We looked for a crystal among 12 crystals that contain bismuth whose band gap is 0.5 eV, with a tolerance of 0.1 eV. Each candidate was calculated in turn with MS2 in VASP. Before these calculations, the crystal structures had been relaxed with PBEsol. The known mean atomic mass values of the candidates are these:

```
candidate   structure  mean atomic mass (u)
La2AlBiO6        I4/m                 60.98
LaGa2BiO6       P-3m1                 58.33
NaLiFe2Bi2       P4mm                 93.26
Hf3Bi2S3        P-62m                131.20
Sc2AlBiO6          R3                 42.19
NbBiTe4          Imma                135.38
AlBBiAs           R3m                 80.42
Ca4BiSbO         I4mm                 72.44
Bi2Se3           Pnma                130.97
LiAg2Bi       Heusler                107.92
ScAlBi2O6          R3                 58.59
CuBiTe2         P-4m2                131.93
```

To pick candidates, we used a trend from earlier results for crystals that contain bismuth. There, a higher mean atomic mass mostly comes with a smaller band gap. First we calculated Hf3Bi2S3: 0.0 eV. The value is below the target, so we picked LiAg2Bi, which has a lower mean atomic mass (107.92 u). Its result is 0.0 eV. The result is too low. NaLiFe2Bi2, with a mean atomic mass of 93.26 u, is a candidate with a lower mean atomic mass, and it gives 0.0 eV. Since this is too low, the next candidate should have a lower mean atomic mass. We chose Ca4BiSbO (72.44 u) and got 1.0 eV. Drawing a straight line through the two latest results, we expect the target near a mean atomic mass of 82.85 u. The closest remaining candidate is AlBBiAs at 80.42 u, which gives 0.5 eV. This matches 0.5 eV within the tolerance, so the search is over.